The biaxial strain in the (0001) plane at which the mean nearest-neighbour distance of Mg2Zn3Cd2O7 (R3m) reaches 2.0316 Å, within 0.0010 Å, is sought by calculations with SevenNet-0 in SevenNet. No settings other than -2.4, -1.2, 0, +1.2 and +2.4 % were considered in the runs.

At 0 %, the first run yields 2.0218 Å.

The result is too low, and stretching a crystal usually moves its atoms apart. The next setting is therefore +2.4 %, for which 2.0309 Å is obtained.

The target is thus met within the tolerance after two runs.